Using VASP 6.6.1 with PBE, the search determines the share of Zn replaced by Pt at which the volume per atom of ZnNi (P4/mmm) equals 12.97 Å³, within a tolerance of 0.06 Å³. Runs are possible only at the following settings: 0, 33.3, 66.7 and 100 %.

A first calculation at 100 % yields 13.39 Å³.

With the starting setting at the edge of what is available and its result above the target, the search can only proceed in one direction. It moves to 33.3 %, where the calculation returns 12.59 Å³.

The linear estimate from the last two runs is about 65 %. Taking the nearest available setting, 66.7 %, the calculation gives 13.00 Å³.

This result lies within the tolerance around the target of 12.97 Å³, so the search stops here after three runs.